The question is at which biaxial strain in the (0001) plane the minimum direct gap of Si3Ge3N8 (P-6) reaches 3.407 eV, within 0.050 eV. I answered it with PBEsol calculations in GPAW. The calculations can only be done at -1.5, 0, +1.5 and +3 %. Any answer has to come from that set.

First run: 0 %, giving 3.228 eV. Too low. With only one point it isn't clear which way to move, so I tried +1.5 % next and got 2.888 eV.

Since the step went the wrong way, I tried -1.5 % on the other side instead, which gives 3.441 eV. This one is inside the tolerance, which ends the search. Between the calculated settings, interpolation puts exactly 3.407 eV at around -1.26 %.